At which biaxial strain in the (0001) plane does the density of Ga2SeS (P3m1) reach 4.678 g/cm³, within 0.020 g/cm³? Calculations with PBE+D3(BJ) in VASP are used to find out. The accessible settings are limited to -4.5, -3, -1.5 and 0 %.

A first calculation at −4.5 % yields 4.858 g/cm³. It is established that stretching a crystal usually lowers its density. With the value so far too high, the search continues at −1.5 %. The result is 4.631 g/cm³.

Since the target falls between the values at −4.5 % and −1.5 %, −3 % is tried next. It gives 4.742 g/cm³. The search ends without a match. Settings −3 % and −1.5 % are neighbours, and their results bracket the target of 4.678 g/cm³. Neither is within the tolerance. The nearest result is 4.631 g/cm³, from −1.5 %. Linear interpolation places the target at about −2.1 %.